**Substitution energy among point defects in crystals that contain germanium**

The aim is to identify, among 9 point defects in crystals that contain germanium, a crystal whose substitution energy is 5.8 eV within 0.2 eV. Calculations with PBE in VASP 6.6.1 are performed on one candidate at a time. Earlier calculations provide the change in volume per atom of each candidate, as listed in the following table.

```
candidate,crystal structure,defect,change in volume (%)
Si3Ge,R-3,"As-doped, cell of 32 atoms",0.1
Si4Ge,Imma,"Bi-doped, cell of 30 atoms",2.0
Zr2TiGeO8,Pmmm,"N-doped, cell of 36 atoms",0.8
Mg4SiGe,P4/mmm,"Li-doped, cell of 24 atoms",-0.5
FeCo2Ge,Heusler,"Mn-doped, cell of 32 atoms",-0.1
Si14GeSn,P-42m,"Ga-doped, cell of 32 atoms",0.5
BaHgGeSe4,Ama2,"B-doped, cell of 28 atoms",-2.0
Si5GeN8,Pm,"In-doped, cell of 28 atoms",4.9
Pd6Si2Ge,P3,"Al-doped, cell of 27 atoms",0.4
```

The choice of candidates rests on earlier findings for point defects in crystals that contain germanium, according to which their changes in volume per atom and substitution energies mostly increase together.

The search begins with Ga-doped Si14GeSn, for which the calculation gives 0.4 eV.

The value lies below the target. The next candidate is therefore Bi-doped Si4Ge, with a larger change in volume per atom of 2.0 %, and its calculation yields 1.6 eV.

Since the value falls short of the target, the search turns to a crystal with a larger change in volume per atom, namely In-doped Si5GeN8 (4.9 %). The result is 5.9 eV.

With this value the search is complete, as this crystal meets the requirement.